# Finding the shear strain between [110] and [001] that gives a target mean nearest-neighbour distance for C (diamond)

Question: at what shear strain between [110] and [001] does the mean nearest-neighbour distance of C (diamond) reach 1.520 Å, within 0.001 Å? I answered this with GFN1-xTB calculations in tblite 0.8.0. The setting can only take the values 0, +1.5, +3 and +4.5 %.

I began at 0 % and got 1.535 Å.

Too high at the extreme setting means the remaining settings are all on one side. The next run uses +1.5 % and returns 1.527 Å.

A straight line through the last two runs hits the target at about +2.8 %. The nearest available setting is +3 %, which gives 1.520 Å.

This meets the target within the tolerance. Total: three runs.